My question here is simple: what biaxial strain in the (001) plane brings the mean nearest-neighbour distance of TaAlN2O (C2/m) to 1.941 Å, give or take 0.001 Å? To find out, I ran SevenNet-l3i5 calculations in SevenNet. I could only run the calculations at 0, +0.8, +1.6 and +2.4 %, so the answer has to come from those settings.

The first calculation, at 0 %, comes out at 1.919 Å. So far the value was too low. It is well established that stretching a crystal usually moves its atoms apart, so the next setting to try was +1.6 %, and it gave 1.934 Å. By a straight line through the last two points, the target should lie around +2.35 %. At +2.4 %, the nearest setting, the result is 1.941 Å. This falls within the tolerance, and I stopped there.